The search concerned 12 crystals that contain zirconium. A bulk modulus of 176.01 GPa, with a tolerance of 5.00 GPa, was to be found, and the candidates were calculated one at a time at the r2SCAN level with GPAW.

The candidates are listed below together with their volume per atom, taken from earlier calculations.

\begin{tabular}{lrr}
\hline
candidate & structure & volume per atom (Å³) \\
\hline
ZrTaC2 & P4/mmm & 11.970 \\
ZrAlCu2 & Heusler & 14.960 \\
ZrZn3 & Cu3Au type & 16.426 \\
ZrHf & WC type & 22.937 \\
ZrCoAs & half-Heusler & 16.305 \\
ZrZn2 & cubic Laves & 16.508 \\
ZrRu & CsCl type & 17.322 \\
ZrZn & CsCl type & 18.333 \\
ZrHf & R-3m & 22.891 \\
ZrAl & P4/mmm & 19.199 \\
ZrCoP & half-Heusler & 15.242 \\
ZrC & rock salt & 13.038 \\
\hline
\end{tabular}

Earlier results for crystals that contain zirconium show that those with a larger volume per atom mostly have a lower bulk modulus. This is used to guide the choice of candidates.

The first candidate was ZrAl, for which a bulk modulus of 109.62 GPa was obtained. A result below the target was obtained, so ZrCoP was selected, having a smaller volume per atom of 15.242 Å³. The calculation gave 178.88 GPa. The target of 176.01 GPa is thus met within the tolerance, and the search is concluded after two runs.